# Adjustment of the mean nearest-neighbour distance of Cs2TeI6 (Fm-3m) by variation of pressure

The aim is to find the pressure at which the mean nearest-neighbour distance of Cs2TeI6 (Fm-3m) reaches 3.196 Å, within 0.003 Å. This is determined by calculations with r2SCAN in VASP. Calculations are available only at 0, 0.5, 1, 1.5 and 2 GPa.

Starting at 0 GPa gave 3.235 Å. As the result is too high and pressure usually brings the atoms closer together, the search was moved accordingly. With 0.5 GPa, 3.215 Å was obtained. A straight line through the last two runs reaches the target at about 0.97 GPa. The nearest available setting, 1 GPa, gave 3.197 Å. This lies within the tolerance, and the search was completed.